To find which of 12 phosphorus-doped crystals reaches a maximum gap near the Fermi level of 0.30 eV, to within 0.04 eV, the candidates go through PBE+D3(BJ) calculations in VASP one at a time. Earlier calculations give the change in volume per atom of each candidate, as listed below.

```json
[
  {"candidate": "WSe2", "crystal structure": "P6_3/mmc", "defect": "P-doped, cell of 24 atoms", "change in volume (%)": -1.29},
  {"candidate": "NbSeSBr2", "crystal structure": "C2/m", "defect": "P-doped, cell of 30 atoms", "change in volume (%)": -0.09},
  {"candidate": "CdH2O2", "crystal structure": "P-3m1", "defect": "P-doped, −1.6% biaxial strain in the (0001) plane, cell of 30 atoms", "change in volume (%)": 6.42},
  {"candidate": "Hg3AsSe4I", "crystal structure": "P6_3mc", "defect": "P-doped, cell of 36 atoms", "change in volume (%)": -0.84},
  {"candidate": "SiS2", "crystal structure": "Ibam", "defect": "P-doped, cell of 36 atoms", "change in volume (%)": -0.41},
  {"candidate": "Sb4Se3SI4", "crystal structure": "Pm", "defect": "P-doped, cell of 24 atoms", "change in volume (%)": -1.15},
  {"candidate": "BiSbSe2I2", "crystal structure": "Pmn2_1", "defect": "P-doped, cell of 24 atoms", "change in volume (%)": -0.75},
  {"candidate": "Sc2BiSbTe2Se4", "crystal structure": "P1", "defect": "P-doped, cell of 30 atoms", "change in volume (%)": -2.23},
  {"candidate": "Ti2CO2", "crystal structure": "I-4m2", "defect": "P-doped, cell of 25 atoms", "change in volume (%)": -0.20},
  {"candidate": "W2Mo2SeS7", "crystal structure": "Cm", "defect": "P-doped, cell of 24 atoms", "change in volume (%)": -0.77},
  {"candidate": "MoTeSe", "crystal structure": "R3m", "defect": "P-doped, cell of 48 atoms", "change in volume (%)": -1.12},
  {"candidate": "WMo3Se4S4", "crystal structure": "R3m", "defect": "P-doped, cell of 24 atoms", "change in volume (%)": -2.10}
]
```

Among phosphorus-doped crystals, a larger change in volume per atom has mostly gone with a larger maximum gap near the Fermi level in earlier results, and the search uses this to pick candidates. For P-doped BiSbSe2I2, the first candidate, the result is 1.05 eV. The result is too high. Aiming lower, we pick a candidate with a smaller change in volume per atom, namely P-doped Sc2BiSbTe2Se4 with -2.23 %, and obtain 0.25 eV. A straight line through the last two results puts the target at a change in volume per atom of about -2.14 %. Of the crystals left, P-doped WMo3Se4S4 comes nearest, at -2.10 %, and gives 0.44 eV. Across three runs, the results and the guiding rule narrowed the likely change in volume per atom of the wanted crystal to between -2.23 % and -2.10 %. Yet the list of untried candidates holds none in that range. The search therefore closes with P-doped Sc2BiSbTe2Se4 as the closest result, at 0.25 eV.